The question is at which pressure the change in volume per atom of CsF (rock salt) reaches -11.0 %, within 0.4 %. Calculations with r2SCAN in GPAW answer it. Runs are available only at 1, 2, 3 and 4 GPa.

Starting at 1 GPa, the calculation gives -3.6 %. The starting setting was the most extreme one available. Its value exceeded the target. Settings on the far side do not exist, so the search moved the other way. With 3 GPa, the value is -9.0 %. A linear estimate from the last two runs puts the target near 3.7 GPa. The closest setting is 4 GPa, which gives -11.2 %. No further runs are needed. The tolerance is met.

Below is a table of all runs from this description, listed in order of execution.

| pressure (GPa) | change in volume (%) |
|---|---|
| 1 | -3.6 |
| 3 | -9.0 |
| 4 | -11.2 |